## Computational search for a given band gap in crystals that contain oxygen

From a set of 13 crystals that contain oxygen, a crystal with a band gap of 2.52 eV, within 0.20 eV, is to be found by successive WC calculations with GPAW. All calculations were carried out on structures previously relaxed with PBEsol.

The candidates are listed below together with their known mean atomic masses.

```
candidate          mean atomic mass (u)
HfTiO4 (P-4m2)                     48.4
Na2SiO3 (Cmc2_1)                   20.3
Si3GeO8 (C2)                       23.7
WMo2TeO12 (Cm)                     43.5
SiGeSn2O8 (Cmmm)                   38.8
MgAlGa3CdO8 (R3m)                  35.8
MoTeO4 (Cmmm)                      47.9
BaTi2PbO6 (Pm)                     53.6
ScAl3O6 (R3)                       22.2
Cd2Os2O7 (Fd-3m)                   65.2
CsRu2O6 (Fd-3m)                    47.9
SrTi2PbO6 (Pmm2)                   48.7
Ca2TiSnO6 (I4/m)                   34.3
```

Candidates are selected on the basis that, for crystals that contain oxygen, earlier results mostly link a higher mean atomic mass with a smaller band gap.

The first candidate, Na2SiO3, yields a band gap of 3.98 eV.

The value exceeds the target, so a candidate with a higher mean atomic mass is chosen. For Ca2TiSnO6 (34.3 u), 3.17 eV is obtained.

From a straight line through the two most recent results, a mean atomic mass of about 45.5 u is expected to meet the target. WMo2TeO12 (43.5 u) comes closest among those left and gives 0.77 eV.

A straight line through the last two results places the target at a mean atomic mass of about 36.8 u. Of the remaining candidates, MgAlGa3CdO8 (35.8 u) lies closest and gives 2.52 eV.

This result is within the tolerance, so this crystal was identified as the one sought.